This search aims to identify, among 8 crystals of space group Pa-3, one whose band gap equals 1.0 eV within 0.1 eV. The band gap of each candidate is computed individually with LDA in Quantum ESPRESSO. Prior to these calculations, the structures had been relaxed with PBEsol. The mean atomic mass is already known for each candidate and is listed in the following table.

```
candidate  mean atomic mass (u)
AlN                          20
AlP                          29
PtSb2                       146
AlSb                         74
OsSe2                       116
AlAs                         51
RuSe2                        86
MnS2                         40
```

For crystals of space group Pa-3, the band gap is mostly smaller where the mean atomic mass is higher, according to earlier results. This relation informs the selection. The first crystal taken up is MnS2, and its band gap is found to be 0.0 eV. Since the value falls short of the target, the next candidate should have a lower mean atomic mass. The calculation for AlN, whose mean atomic mass is 20 u, gives 2.2 eV. Joining the last two results by a straight line places the target near a mean atomic mass of 31 u. Among the candidates left, AlP (29 u) is the closest, and its calculation yields 1.0 eV. The result matches the target of 1.0 eV within the tolerance, so this crystal is the one sought, found after three runs.